Which biaxial strain in the (100) plane gives AlCu6Ge (Pmm2) the wanted volume per atom

The task for AlCu6Ge (Pmm2) is to find the biaxial strain in the (100) plane that brings its volume per atom to 12.36 Å³, within 0.03 Å³, using r2SCAN calculations in the unnamed plane-wave code. Available settings for the runs: -2, -1, 0, +1 and +2 %, and no others.

A first run is made at 0 % and gives 12.21 Å³. Result too low at this point. It is known that stretching a crystal usually gives it more volume. Following that, +2 % was tried and gave 12.51 Å³. Fitting a straight line to the last pair of runs points to about +1.0 %. At +1 %, the nearest setting on offer, the result is 12.36 Å³. Close enough to 12.36 Å³. Done after three runs.

Every run mentioned above appears in the table below, in run order.

```
strain (%)  volume per atom (Å³)
0                          12.21
2                          12.51
1                          12.36
```